**Which biaxial strain in the (0001) plane gives InAlN2 (P3m1) the phonon-limited electron mobility at 300 K we want?**

The task is to find the biaxial strain in the (0001) plane at which InAlN2 (P3m1) has a phonon-limited electron mobility at 300 K of 850.84 cm²/(V s), within 4.00 cm²/(V s), using PBEsol calculations in Quantum ESPRESSO 7.5. The mobility also draws on other calculations: HSE06 bands from VASP, and GGA electron–phonon couplings from Quantum ESPRESSO. The calculations can only be run at a fixed set of settings: -1.6, -0.8, 0, +0.8 and +1.6 %.

The search opens at 0 %, with a result of 902.94 cm²/(V s). That is too high, and one run does not show which way to go, so a second run is made at +1.6 %. It gives 922.76 cm²/(V s). Moving that way only made things worse. On the other side, at -0.8 %, the value is 875.76 cm²/(V s). A straight line through the last two runs reaches the target at about -2.07 %. The nearest available setting is -1.6 %, which gives 850.13 cm²/(V s). With that, the target of 850.84 cm²/(V s) is met within the tolerance after four runs.